A wanted lattice parameter c for HfTa2VO8 (C222) by adjusting the pressure

Calculations with MACE-MPA-0 in MACE 0.3.16 are used to find the pressure at which the lattice parameter c of HfTa2VO8 (C222) equals 5.6214 Å within 0.0030 Å. Only the settings 0, 3, 6, 9 and 12 GPa are available for calculation, and no values in between can be run.

At 0 GPa, the first calculation gives 5.6526 Å.

It is known that pressure usually shortens the lattice parameters. Because the current value is too high, the next run used 6 GPa and obtained 5.6193 Å. This is within the tolerance. The search is complete after two runs.